Control of the maximum zone-centre phonon frequency without LO shift of IrO2 (Pa-3) through the biaxial strain in the (111) plane

The question here is at which biaxial strain in the (111) plane the maximum zone-centre phonon frequency without LO shift of IrO2 (Pa-3) reaches 660.1 cm⁻¹, within 0.5 cm⁻¹. I answered it with PET-OMat-S calculations in UPET 0.3.1. I could run the calculations only at the following settings: -1, 0, +1 and +2 %.

I began at 0 %, which gave 666.0 cm⁻¹. The result lay above the target, and with only one run the direction was unclear. A run at -1 % gave 693.6 cm⁻¹. The change went the wrong way. A run at +2 %, in the opposite direction, gave 660.0 cm⁻¹. Since this value lies within the tolerance, no further runs were needed, and the search took three runs in total. Interpolating between the runs, exactly 660.1 cm⁻¹ would be reached at about +1.97 %.